Adjusting thickness of a film with (100) faces to reach a chosen electron affinity in MgGa2SiN4 (I-42m)

Target: an electron affinity of 5.81 eV for MgGa2SiN4 (I-42m), within 0.02 eV. To get there, the thickness of a film with (100) faces is changed and each run is calculated in the unnamed code with HSE06. Geometries come from an earlier relaxation with r2SCAN. We can set up runs at 4.5, 6.8, 9.1 and 11.4 Å and at no other setting.

The first setting tried is 11.4 Å, which gives 5.52 eV.

Too low on the first run, which already used an extreme setting. The remaining choices all lie on one side. Trying 9.1 Å: 5.60 eV.

Right direction, too short a step. The next run at 6.8 Å gives 5.81 eV.

This meets the target of 5.81 eV. Search ends.

The table gives every run from this search, in order of execution.

```
thickness (Å),electron affinity (eV)
11.4,5.52
9.1,5.60
6.8,5.81
```